The aim is to find the biaxial strain in the (0001) plane at which Zr4AlCdC2 (P-6m2) has a density of 6.441 g/cm³, to within 0.010 g/cm³. Calculations were carried out with PET-OMAD-S in UPET. Results can be obtained at -1.5, -0.75, 0, +0.75 and +1.5 %, but not at intermediate or further settings.

Starting at 0 %, the calculation returns 6.311 g/cm³. The result up to this point is too low. Given that stretching a crystal usually lowers its density, the setting -1.5 % is taken next, and it gives 6.443 g/cm³. This agrees with the target of 6.441 g/cm³ within the tolerance, and the search ends after two runs.